We go through 11 crystals of space group P-4m2 one at a time, computing the effective hole mass with SCAN in VASP 6.6.1, until one lands within 0.04 mₑ of 0.39 mₑ. The minimum direct gaps of the candidates come from earlier calculations and are listed below.

```
candidate  minimum direct gap (eV)
InAlSb2                      0.684
InBN2                        1.077
ZnBeS2                       3.627
Al3InSb4                     1.199
MgZnO2                       2.463
ZnPbTe2                      1.429
Al3GaSb4                     1.037
ScInN2                       2.221
NaMgCuTe2                    1.434
HfSnO4                       2.763
Al3BSb4                      0.337
```

Among crystals of space group P-4m2, a larger minimum direct gap mostly goes with a larger effective hole mass, according to earlier results. The search uses this to pick candidates. We begin the search at Al3InSb4, which yields 0.16 mₑ. The result lies below the target. Next is NaMgCuTe2, whose minimum direct gap is larger (1.434 eV), and it yields 0.44 mₑ. We fit a straight line to the last two results and find a minimum direct gap of about 1.392 eV. Among the rest, ZnPbTe2 (1.429 eV) is nearest. It gives 0.40 mₑ. That matches 0.39 mₑ, and the search ends with this crystal after three runs.